## Which of the crystals of four elements has the wanted band gap?

The aim here is to find, among 12 crystals of four elements, one with a band gap of 0.81 eV to within 0.10 eV. Each candidate is calculated in turn using mBJ in VASP. All calculations start from structures that had already been relaxed with r2SCAN.

Each candidate's mean atomic mass is known in advance, as the following table shows.

```
candidate    structure  mean atomic mass (u)
SrZr2SnO6       P4/mmm                  48.5
ScZnInO4           R3m                  41.3
Zn4TeSe2S         Amm2                  72.4
NbPbNO2         P4/mmm                  69.2
Zn2PHSe5           P-1                  62.0
Sc2Cd3SnO8          Cm                  48.1
MgZn5Cd2O8          Pm                  44.0
Ba2LaRuO6         C2/m                  61.1
In4Cu4Se7S        Imm2                  81.1
Ti4Co3IrSb4      P-43m                  87.3
LiAl3As2Se2      P-4m2                  49.5
Cu2HgSiS4       Pmn2_1                  60.5
```

Earlier work on crystals of four elements suggests a helpful rule for them: where the mean atomic mass is higher, the band gap is mostly smaller. This guides the choice.

Our first calculation, for Ba2LaRuO6, yields 1.62 eV. Too high, so a higher mean atomic mass is called for. The next choice is Zn4TeSe2S, at 72.4 u, and it yields 1.98 eV. The outcome for Zn4TeSe2S runs against the rule of thumb, so the mean atomic mass cannot be all that matters. We proceed with the remaining candidates. With the result above the target, we try Ti4Co3IrSb4, whose mean atomic mass of 87.3 u is higher. Its result is 0.77 eV. With 0.77 eV, Ti4Co3IrSb4 reaches the target of 0.81 eV, after three runs.